### Worked example: the thickness of a film with (110) faces at which InP (zinc blende) reaches a given ionisation energy

Worked exercise: using PBEsol in VASP, determine the thickness of a film with (110) faces for which the ionisation energy of InP (zinc blende) equals 5.188 eV to within 0.006 eV. Runs are available at 4.2, 8.3, 12.5 and 16.6 Å only, so the answer must be sought among these settings.

The opening run is made at 8.3 Å, and it returns 5.233 eV.

We are above the target, but with only one point we cannot say which way to move. A run at 4.2 Å gives 5.385 eV.

The last step went the wrong way, so the next run is on the other side, at 12.5 Å. It gives 5.190 eV.

This meets the target of 5.188 eV within the tolerance, and the search ends after three runs.